A worked example: the effective hole mass of Ge2SeS (Pmn2_1) as a function of the biaxial strain in the (010) plane

Suppose we need the effective hole mass of Ge2SeS (Pmn2_1) to be 0.40 mₑ, to within 0.01 mₑ. At which biaxial strain in the (010) plane does that happen? Calculations with LDA in GPAW can tell us. For the geometry, the structures were taken as relaxed earlier with rev-vdW-DF2. Before you choose, check which settings are available. The calculations exist only for -1.6, -0.8, 0, +0.8 and +1.6 %.

To begin, a run at -1.6 % yields 0.25 mₑ. At this point the search has one direction open: the first run used an end setting and its value was too low. So 0 % is next, and it gives 0.31 mₑ. From the last two runs, a linear estimate puts the target at roughly +2.40 %. We take +1.6 %, the nearest available setting, and obtain 0.40 mₑ. Here the result matches the target of 0.40 mₑ within the tolerance, and the search ends.